Search among crystals of space group P-43m for a set minimum optical phonon frequency

There are 9 crystals of space group P-43m. We need one with a minimum optical phonon frequency of 121 cm⁻¹ within 4 cm⁻¹. Each candidate is run separately with PBEsol in VASP 6.6.1. From earlier calculations, the mean nearest-neighbour distance of every candidate is known. It is listed below.

```
candidate  mean nearest-neighbour distance (Å)
Si3P4                                     2.28
Rb4HfSe4                                  2.93
Be4TeSe3                                  2.26
NbCu3Se4                                  2.43
Ta3SiC4                                   1.98
LiGaF4                                    1.80
Na2Cd3Te4                                 2.89
NbAu3Se4                                  2.53
NbAg3Se4                                  2.52
```

Guide for the choice: among crystals of space group P-43m, a larger mean nearest-neighbour distance has mostly come with a lower minimum optical phonon frequency in earlier results. Start: NbAg3Se4, with a minimum optical phonon frequency of 44 cm⁻¹. Too low, so we look for a smaller mean nearest-neighbour distance. Ta3SiC4 has 1.98 Å. It gives 120 cm⁻¹. That matches the target of 121 cm⁻¹. This is the crystal sought.